At which biaxial strain in the (010) plane does the density of NiCu4AgSn2 (Pm) reach 9.287 g/cm³ within 0.010 g/cm³? Determined by calculations with WC in SIESTA. Of all settings, only -1, 0, +1 and +2 % can be used for runs.

Run 1 at −1 %: 9.480 g/cm³. It is known that stretching a crystal usually lowers its density. With the value too high, this favours +1 %, which gives 9.288 g/cm³. That matches 9.287 g/cm³ within tolerance, and the search stops here, after two runs.